Aim: find the biaxial strain in the (0001) plane at which the mean nearest-neighbour distance of Nb2VN3 (P-6m2) reaches 2.1930 Å, within 0.0020 Å. Calculations with PBEsol in VASP 6.6.1 answer this. The choice of setting is limited to 0, +1.2, +2.4 and +3.6 %.

At 0 %, the first run gives 2.1557 Å.

Result so far: too low. From physics, stretching a crystal usually moves its atoms apart. The search therefore continues with +2.4 %, which gives 2.1794 Å.

Drawing a straight line through the last two results points to about +3.8 %. The next run is at +3.6 %, the nearest possible. It gives 2.1918 Å.

This lies within the tolerance. The search is complete after three runs.